Using MACE-MPA-0 in MACE, I went through 15 crystals of space group Cmmm that contain oxygen one at a time to find one with a Debye temperature of 188.6 K, allowing 20.0 K.

I already had the mean atomic mass for all candidates:

```
candidate   mean atomic mass (u)
Ca8Bi4SO                   86.04
TaNb3O8                    48.97
NbAlO4                     30.65
NbCrO4                     34.82
LaWO4                      64.46
Ba2Cu3O5                   54.53
BaSrHf2O6                  67.79
NbFeO4                     35.46
Zr3GeO8                    39.52
HfTaO4                     70.57
Ru3O8                      39.20
Ba3Zr2HfO9                 61.13
NaLiNb2O6                  31.17
Bi4TeSeO4                 110.65
NaLaZr2O6                  44.03
```

I relied on a trend seen in earlier results for crystals of space group Cmmm that contain oxygen: a higher mean atomic mass mostly came with a lower Debye temperature.

1. First I calculated LaWO4. Its Debye temperature was 356.1 K.
2. That was too high, so I took a crystal with a higher mean atomic mass next: HfTaO4, with a mean atomic mass of 70.57 u. It gave 376.7 K.
3. The step to HfTaO4 led away from the target, against expectation, so the mean atomic mass did not tell the whole story. The search continued. Since the value was too high, I went for Bi4TeSeO4, with a higher mean atomic mass of 110.65 u. It came out at 198.6 K.

With this crystal inside the tolerance, the search was complete after three runs.